Tuning the volume per atom of SiO2 (P1) by biaxial strain in the (001) plane

Aim: the biaxial strain in the (001) plane that brings the volume per atom of SiO2 (P1) to 16.833 Å³, within 0.040 Å³. Method: PET-MAD-S 1.6 in UPET. The protocol allows runs at -2, -1, 0, +1 and +2 % and at no other settings.

I start at 0 %. The result is 17.038 Å³. The result so far is too high. Since stretching a crystal usually gives it more volume, I move to -2 %, which gives 16.618 Å³. A straight line through the last two runs reaches the target at about -1.0 %. The nearest available setting is -1 %, which gives 16.844 Å³. This is within the tolerance, so I stop here.